The task is to identify which of 13 crystals of space group P-3m1 has a mean nearest-neighbour distance of 1.83 Å, within 0.04 Å. The mean nearest-neighbour distance is calculated with PBE in Quantum ESPRESSO, one candidate at a time.

The candidates are listed below together with their mean atomic mass, which is known beforehand.

| candidate | mean atomic mass (u) |
|---|---|
| NaLiMg2Pd2H6 | 25 |
| InAuPd2 | 131 |
| Y2GaN3 | 48 |
| ScIn3O6 | 49 |
| Al6Co3Ni2Ag | 47 |
| Sc2GaH9 | 14 |
| Ti4Ru2CN | 52 |
| GeSn2Te3 | 115 |
| MgBe2P2 | 21 |
| V2In4O7 | 52 |
| CsAu3O2 | 126 |
| V2Tl4O7 | 79 |
| ZrTiN2 | 42 |

Earlier results for crystals of space group P-3m1 show that those with a higher mean atomic mass mostly have a larger mean nearest-neighbour distance. This guides the choice of candidates.

Starting with V2Tl4O7, one obtains a mean nearest-neighbour distance of 2.02 Å. This is too high, so a crystal with a lower mean atomic mass is taken next. The choice is Ti4Ru2CN, with a mean atomic mass of 52 u, and it gives 2.24 Å. Against the expected tendency, Ti4Ru2CN gives a value further from the target. This shows that the mean atomic mass alone does not determine the outcome, and the search proceeds. Since the result is too high, the search moves to a lower mean atomic mass. The candidate Sc2GaH9, whose mean atomic mass is 14 u, gives 1.82 Å. Accordingly, this is the crystal sought, and the search is concluded.